### How the pressure was adjusted to set the maximum zone-centre phonon frequency without LO shift of LaTaSi2O8 (I-4m2)

In this example we wanted to know at which pressure the maximum zone-centre phonon frequency without LO shift of LaTaSi2O8 (I-4m2) reached 1064.88 cm⁻¹, within 3.00 cm⁻¹. We answered this with PBEsol calculations in the unnamed plane-wave code. We could only run calculations at 0, 2.5, 5 and 7.5 GPa, so we limited the search to these settings.

We began with a run at 0 GPa, which gave 1028.76 cm⁻¹. We had started at one end of the range, and the result there was already too low. Because no setting lay further out on that side, the search could only continue in the other direction. The next run used 2.5 GPa and returned 1044.13 cm⁻¹. We drew a straight line through the last two results. It crossed the target at about 5.9 GPa, so we ran the nearest available setting, 5 GPa, and got 1058.88 cm⁻¹. The direction was right and the step too small. A run further on, at 7.5 GPa, gave 1073.08 cm⁻¹. Neither 5 GPa nor 7.5 GPa gave a result within the tolerance, although the target of 1064.88 cm⁻¹ fell between them, and no setting lay between these two. The best we could do was 5 GPa, at 1058.88 cm⁻¹. Drawing a straight line between the two results, we estimated that the target would be reached at about 6.1 GPa.